Among 13 films that contain germanium, we look for an ionisation energy of 2.65 eV within 0.10 eV, calculating one candidate after another with PBE in GPAW 26.7.0.

Below is the mean nearest-neighbour distance of each candidate, as obtained in earlier calculations.

\begin{tabular}{lrrr}
\hline
candidate & crystal structure & film & mean nearest-neighbour distance (Å) \\
\hline
Ge2SnPb(11-20) & P3m1 & 4.5 Å & 2.68 \\
Ge3TeSeS(010) & Cm & 10.0 Å & 2.54 \\
GeTe(001) & Pnma & 4.3 Å & 2.79 \\
Ge2SnTe2Se(11-20) & P3m1 & 6.3 Å & 2.67 \\
SrMoGeO6(11-20) & P312 & 7.7 Å & 1.90 \\
ScAuGe(11-20) & P6\_3mc & 8.7 Å & 2.63 \\
ZnGeAsP(11-20) & R3m & 4.0 Å & 2.34 \\
Si3Ge2C(100) & Imm2 & 3.6 Å & 2.00 \\
AuGe2SbTe5(11-20) & P3m1 & 4.2 Å & 2.72 \\
BeGeAs2(11-20) & R3m & 9.7 Å & 2.29 \\
Ba6SiGeI4(010) & Fdd2 & 7.1 Å & 3.29 \\
SiGeO4(100) & Cmmm & 6.1 Å & 1.76 \\
ZrGeO4(100) & Cmmm & 6.6 Å & 1.90 \\
\hline
\end{tabular}

Candidates are chosen using a trend seen in earlier results for films that contain germanium. Those with a larger mean nearest-neighbour distance mostly show a lower ionisation energy.

1. First, ScAuGe(11-20): the result is 4.12 eV.
2. To bring the value down, the next candidate has a larger mean nearest-neighbour distance. This is Ba6SiGeI4(010) at 3.29 Å, giving 2.59 eV.

That meets the target of 2.65 eV within the tolerance. The search ends here, after two runs.